### The band gap of crystals of three elements: a screening for a specified value

This search aims to identify, among 9 crystals of three elements, one whose band gap equals 0.48 eV within 0.10 eV. The band gap of each candidate is computed individually with r2SCAN+D3(BJ) in GPAW 26.7.0. The crystal structures had been relaxed with r2SCAN beforehand. For all candidates, the mean atomic mass is available beforehand, as listed below.

```
candidate,mean atomic mass (u)
SiGe2C (P-4m2),46
NaAlS2 (I-42d),29
InCuO2 (R-3m),53
Na2HgI4 (I-4),108
Na6ZnS4 (P6_3mc),30
Si2GePb5 (Cm),146
Zn3HgS4 (Pm),66
Ba2AgSb (Heusler),126
Ga3AlAs4 (P3m1),67
```

Earlier results show a trend for crystals of three elements: those with a higher mean atomic mass mostly have a smaller band gap. Candidates are chosen with this in mind. The first crystal taken up is Si2GePb5, and its band gap is found to be 0.00 eV. To bring the result up, a candidate with a lower mean atomic mass is needed. The next calculation is for Na2HgI4, with a mean atomic mass of 108 u, and gives 2.73 eV. A straight line through the last two results puts the target at a mean atomic mass of about 139 u. Of the remaining candidates, Ba2AgSb comes closest (126 u), and it gives 0.42 eV. This lies within the tolerance, and the crystal is accordingly the one being looked for.